Goal: the strain along [11-20] under uniaxial stress at which the band gap of AlGaO3 (R-3) reaches 3.83 eV, within 0.01 eV. Calculations use PBE in VASP 6.6.1. Calculations can be done for -3, -2, -1 and 0 % and for no other settings.

Run 1, at 0 %: 3.74 eV. Run one was at an extreme setting. The value was below the target. Only one direction is left to search. -1 % was tried next. Result: 3.79 eV. Drawing a straight line through the two latest runs points to about -1.8 %. So the next run is at -2 %, which gives 3.81 eV. A straight line through the last two runs reaches the target at about -3.0 %. The nearest available setting is -3 %. It gives 3.83 eV. This lies within the tolerance. The search ends.